We search 13 crystals that contain gallium for a shear modulus of 24.0 GPa, with a tolerance of 2.0 GPa, calculating one candidate at a time with PET-OMat-S in UPET. For each candidate the volume per atom is known from earlier work, and the values are shown below.

```
candidate           volume per atom (Å³)
Ga2SiSe (I-42d)                   23.990
Ga3SbPN (Imm2)                    19.987
GaInBAs3 (Imm2)                   21.878
GaInAsP (Pmm2)                    25.065
Ga2In4As5N (C2)                   24.875
Sc4AlGa3N8 (P3m1)                 13.042
ScAl3GaInN6 (Cm)                  12.237
ScAl2GaInN5 (Cm)                  12.605
Ga2InBi2P (P3m1)                  31.220
YScAlGaN4 (Pm)                    13.553
AlGa3SbAsP2 (Amm2)                23.601
AlGa5SbAs5 (Pm)                   24.841
Ga6In6SbAs2P9 (Pm)                24.760
```

For crystals that contain gallium, previous calculations suggest that as the volume per atom rises, the shear modulus tends to fall. We choose the next candidate on that basis.

For GaInBAs3, the first candidate, the calculated shear modulus is 38.5 GPa. This is too high, so the next candidate should have a larger volume per atom: GaInAsP, with 25.065 Å³. It gives 33.5 GPa. From a straight line through the two most recent results, we need a volume per atom of about 31.120 Å³. Ga2InBi2P, with 31.220 Å³, is the closest of the remaining candidates and gives 15.0 GPa. Over three runs, no crystal matched. Taking the results and the search rule together, the volume per atom of the crystal sought ought to lie between 25.065 Å³ and 31.220 Å³. No candidate left untried has a value in that range, so the search ends here. The best result was 15.0 GPa, for Ga2InBi2P.